### Strain along [001] under uniaxial stress needed to reach a target minimum direct gap in GeSe (Pnma)

Using MS2 in GPAW 26.7.0, we determine at which strain along [001] under uniaxial stress the minimum direct gap of GeSe (Pnma) comes to 0.736 eV, within 0.010 eV. All structures were first relaxed with rev-vdW-DF2. Only then were the listed properties calculated, with a different method. For this question, results exist at -4.5, -3, -1.5 and 0 % only.

The search starts at 0 %, and the value there is 1.033 eV. The search began at one boundary of the settings, where the value proved too high. Moving to the only side left, it tries -1.5 % and finds 0.927 eV.

From the last two runs, a linear estimate places the target at roughly -4.2 %. The next run is at -4.5 %, the closest available setting, and yields 0.741 eV. The value is within the tolerance, which completes the search after three runs.